The target is a lattice parameter c of 5.5021 Å for TaNbN2 (Cm), within 0.0050 Å. The corresponding pressure is located by a sequence of MACE-MPA-0 calculations in MACE. Only the settings 0, 3, 6 and 12 GPa are accessible to the calculations.

The first run, at 0 GPa, gives 5.5302 Å. The current value is too high. It is known that pressure usually shortens the lattice parameters. The search therefore moves to 6 GPa, which yields 5.4776 Å. Linear estimation from the last two results places the target near 3.2 GPa. The closest setting available is 3 GPa, where the value is 5.5040 Å. Since this is within the tolerance, the search terminates here, having required three runs.